# A crystal with a set formation energy among crystals that contain silicon

Search among 14 crystals that contain silicon for a formation energy of −2.403 eV/atom within 0.100 eV/atom, calculating one candidate at a time with MACE-MPA-0 in MACE 0.3.16.

Each candidate already has a calculated mean nearest-neighbour distance, listed below.

| candidate | structure | mean nearest-neighbour distance (Å) |
|---|---|---|
| SiO2 | P3_121 | 1.63 |
| Nb4WSi | P4/mcc | 2.64 |
| ZnSi2SnO7 | C2 | 1.71 |
| Zn4SiGeO8 | I-4 | 1.79 |
| ZrHf3Si4 | Pc | 2.57 |
| MgSi2O4 | Imma | 1.79 |
| Y2SiGeO7 | Cm | 1.80 |
| Si3N4 | P31c | 1.74 |
| Mn3GaFe3Si | R3m | 2.43 |
| Ni3Si2Ge | Pmmn | 2.37 |
| TiTaZnSi | Fmmm | 2.75 |
| Hf2TiNbSi4 | Pmmm | 2.63 |
| WMoSi2Ge2 | P4mm | 2.62 |
| CoNi2Ir3Si3 | P3m1 | 2.35 |

Among crystals that contain silicon, a larger mean nearest-neighbour distance has mostly gone with a higher formation energy in earlier results. The choice follows this.

Beginning with Si3N4, the result is −1.163 eV/atom. To bring the result down, SiO2 was tried, having a smaller mean nearest-neighbour distance of 1.63 Å. It gives −2.973 eV/atom. By a straight line through the last two points, the target lies near 1.66 Å in mean nearest-neighbour distance. ZnSi2SnO7 (1.71 Å) is nearest and gives −2.367 eV/atom. That meets the target. The search ends with this crystal after three runs.